### Minimum direct gap of AlGaO3 (C2/m) as a function of biaxial strain in the (010) plane

The aim of this series of runs is to find the biaxial strain in the (010) plane at which the minimum direct gap of AlGaO3 (C2/m) reaches 4.931 eV, within 0.020 eV. Each run is an HSE06@PBE calculation in GPAW. The geometries come from an earlier relaxation with PBE and were kept as they were for the present calculations. Because runs are possible only at 0, +1.2, +2.4 and +3.6 %, any setting outside this list lies beyond what the data set can address.

The initial run is made at 0 % and gives 5.059 eV.

The search began at one end of the settings, where the result turned out too high. Only one direction was left open after that, and the following run, at +2.4 %, gave 4.774 eV.

From a straight line through the previous two points, the target should lie at about +1.1 %. The run at +1.2 %, the closest setting available, returns 4.923 eV.

That result lies close enough to the target of 4.931 eV, and no further runs were needed.

All of the runs discussed so far are collected in the following table, in the order in which they were made.

| strain (%) | minimum direct gap (eV) |
|---|---|
| 0 | 5.059 |
| 2.4 | 4.774 |
| 1.2 | 4.923 |